We calculate the effective electron mass of 10 crystals that contain oxygen one after the other with LDA in GPAW 26.7.0, until a value lies within 0.01 mₑ of 0.51 mₑ.

The candidates and their minimum direct gaps, as obtained in earlier calculations, are as follows.

\begin{tabular}{lrr}
\hline
candidate & structure & minimum direct gap (eV) \\
\hline
BaCaHf2O6 & P4/mmm & 3.8 \\
Si2N2O & Cmc2\_1 & 5.0 \\
Sr3HfTi2O9 & P-3m1 & 2.5 \\
Na2TeH2O & Pm & 1.7 \\
SrMoO4 & I4\_1/a & 3.8 \\
HfSiGeSnO8 & P-1 & 2.3 \\
Ta2Zn4O9 & P-3c1 & 3.0 \\
CaTiO3 & cubic perovskite & 2.3 \\
ZrSiO4 & Amm2 & 4.8 \\
BiIO & P4/nmm & 1.8 \\
\hline
\end{tabular}

Earlier results for crystals that contain oxygen show that those with a larger minimum direct gap mostly have a larger effective electron mass. This guides the choice of candidates.

Candidate 1, SrMoO4, yields 2.25 mₑ. Since the value is above the target, the next candidate has a smaller minimum direct gap: Na2TeH2O at 1.7 eV, giving 0.30 mₑ. The last two results, on a straight line, place the target near a minimum direct gap of 1.9 eV. We take BiIO, the closest of the rest at 1.8 eV, and obtain 0.26 mₑ. Against expectation, BiIO moves the result away from the target. The minimum direct gap is therefore not the only factor, and further candidates follow. Since the value is below the target, the next candidate has a larger minimum direct gap: HfSiGeSnO8 at 2.3 eV, giving 0.37 mₑ. A linear estimate from the last two results points to a minimum direct gap near 2.9 eV. The closest remaining candidate is Ta2Zn4O9, at 3.0 eV, with 0.51 mₑ. The search therefore ends: this is the crystal sought.